# Target defect formation energy within a group of point defects in crystals that contain niobium

Question: which of 11 point defects in crystals that contain niobium has a defect formation energy of 10.4 eV, within 0.5 eV? The defect formation energy is calculated with SevenNet-l3i5+D3(BJ) in SevenNet, one candidate at a time. The table below gives the maximum shift of a host atom of every candidate. These values come from earlier calculations.

```
candidate        crystal structure                                                                defect  max. shift of a host atom (Å)
La3NbO7                       Cmcm                                          Nb vacancy, cell of 43 atoms                           0.36
Ba3Sr2Ta2Nb2O15               P3m1                             O vacancy (site 2 of 5), cell of 23 atoms                           0.18
NbAlPb2O6                   P4/mmm                            O vacancy (next to 2 Al), cell of 29 atoms                           0.28
KNbO3                         Amm2                                           K vacancy, cell of 29 atoms                           0.04
ScNbPb2O6                     Amm2                            O vacancy (next to 1 Nb), cell of 29 atoms                           0.61
NbBO4                     I4_1/amd                                          Nb vacancy, cell of 35 atoms                           0.11
Ta3NbN4                       Cmm2                                          Nb vacancy, cell of 31 atoms                           0.09
NaLiTaNbO6                      R3                                          Nb vacancy, cell of 39 atoms                           0.49
Ta3NbO10                        P1                            O vacancy (site 1 of 10), cell of 27 atoms                           0.11
TaNb2N3                        R32  Ta vacancy, −1% biaxial strain in the (0001) plane, cell of 23 atoms                           0.11
K2TaNbO6                    P4/mmm                                           K vacancy, cell of 29 atoms                           0.09
```

For point defects in crystals that contain niobium, maximum shift of a host atom and defect formation energy mostly rise together: a larger maximum shift of a host atom, a higher defect formation energy. This guides which candidate comes next.

Run 1 is the Nb vacancy in NaLiTaNbO6. Its defect formation energy comes out as 16.5 eV. The result is above the target. The O vacancy in NbAlPb2O6 has a smaller maximum shift of a host atom (0.28 Å) and is tried next. It gives 4.3 eV. The last two results, joined by a straight line, point to a maximum shift of a host atom of about 0.39 Å. The Nb vacancy in La3NbO7, at 0.36 Å, is the closest left. It gives 16.1 eV. Status: no match. Expected maximum shift of a host atom range: 0.28 Å to 0.36 Å, from the results so far and the search rule. Untried candidates in this range: none. Closest result: the Nb vacancy in La3NbO7, with 16.1 eV.